Calculations with GFN1-xTB, performed in tblite for one candidate at a time, are used to find which of 11 crystals of space group R3m has a Young's modulus of 53.92 GPa to within 2.00 GPa. The candidates and their mean nearest-neighbour distance, as known from earlier calculations, are given in the table below.

| candidate | mean nearest-neighbour distance (Å) |
|---|---|
| Al2Ga5SbAs6 | 2.4711 |
| Al3GaInP5 | 2.4210 |
| Si3Sn5 | 2.6046 |
| B5SbAs2P2 | 2.0177 |
| Al5As2P3 | 2.3963 |
| Al2GaInP4 | 2.4143 |
| Al2Ga2BP5 | 2.2936 |
| Al2GaIn4P7 | 2.4741 |
| Si6GeSn3 | 2.4550 |
| Al3In4P7 | 2.4719 |
| Al6GaP7 | 2.4049 |

The choice of candidates is guided by earlier results for crystals of space group R3m, in which a larger mean nearest-neighbour distance mostly accompanies a lower Young's modulus. For Al3In4P7, the first candidate, the Young's modulus comes out as 74.58 GPa. As the result exceeds the target, the next candidate should have a larger mean nearest-neighbour distance. Al2GaIn4P7, at 2.4741 Å, is chosen and yields 75.05 GPa. For Al2GaIn4P7 the result departs from the target rather than approaching it. The mean nearest-neighbour distance therefore cannot be the sole guide, and further candidates are examined. Since the result is too high, the search moves to a larger mean nearest-neighbour distance. The candidate Si3Sn5, whose mean nearest-neighbour distance is 2.6046 Å, gives 53.49 GPa. It is thus the crystal that was sought, and the search ends here.